At what share of Nb replaced by Ta is the lattice parameter a of Hf2Nb3CN4 (Cm) equal to 10.590 Å, within 0.002 Å? We answer with PET-OMat-S runs in UPET 0.3.1. Runs are possible only at 0, 33.3, 66.7 and 100 %.

Run 1, at 100 %, gives 10.556 Å. An end setting was used first and its value is too low. Only one side is left to search, and 33.3 % comes next, with 10.566 Å. Still short of the target in the right direction, we move further to 0 %. It yields 10.590 Å. This matches 10.590 Å within the tolerance, which ends the search.